This search looked for the share of Te replaced by Se at which ZnCu2GeTe4 (I-4) had a lattice parameter a of 5.8847 Å, within 0.0200 Å. All runs used PBEsol in the unnamed code. The available settings were 0, 25, 50, 75 and 100 %, and no runs were made at other values.

The first run, at 0 %, gave 5.9746 Å.

The opening run sat at one end of the range of settings, and its result was too high. That left settings on one side only, and the run at 50 % that followed gave 5.7682 Å.

The last two runs, joined by a straight line, pointed to about 22 %. The next run was therefore made at 25 %, the nearest available setting, and gave 5.8735 Å.

This was close enough to the target, and we stopped the search at that point.